## Setting the mean nearest-neighbour distance of WN (wurtzite) by adjusting the biaxial strain in the (0001) plane

Using r2SCAN in VASP, we look for the biaxial strain in the (0001) plane that brings the mean nearest-neighbour distance of WN (wurtzite) to 1.9874 Å, within 0.0008 Å. The set of possible runs is fixed: 0, +1, +2 and +3 %.

We start at 0 %, which gives 1.9990 Å.

The first setting tried sits at the edge of the range, and the result was too high. Only settings on one side are left to try. +2 % comes next and yields 1.9872 Å.

The result lies within the tolerance, which ends the search after two runs.